Using VASP with PBE, the mean nearest-neighbour distance is calculated for one candidate at a time, to find which of 11 crystals of space group I4/mmm that contain copper has a value of 2.86 Å, within 0.03 Å. Each candidate's mean atomic mass is known in advance and appears in the table below.

| candidate | mean atomic mass (u) |
|---|---|
| Tl2CuPb2O6 | 89.34 |
| Ba2Sc2CuO6 | 47.65 |
| Co2CuO3 | 38.23 |
| LaCu2Si2 | 64.43 |
| CuAuSn | 126.41 |
| CuPt2O3 | 83.62 |
| Ni2CuO3 | 38.15 |
| Fe2Cu3Pt2 | 98.93 |
| TlCu2Te2 | 117.33 |
| CaCu2 | 55.72 |
| In2Cu | 97.73 |

For crystals of space group I4/mmm that contain copper, previous calculations suggest that a higher mean atomic mass usually goes together with a larger mean nearest-neighbour distance. The search made use of this trend.

1. The first calculation is for LaCu2Si2 and gives 2.59 Å.
2. The result lies below the target, so Tl2CuPb2O6 is tried next, as its mean atomic mass is higher (89.34 u). It gives 2.12 Å.
3. With Tl2CuPb2O6, the value moved away from the target instead of closer, which shows that the mean atomic mass does not decide everything. The search therefore continues. Since the result is below the target, a crystal with a higher mean atomic mass is chosen next. This is TlCu2Te2, whose mean atomic mass is 117.33 u, and it gives 2.83 Å.

The result is within the tolerance, which means this crystal is the answer, found after three runs.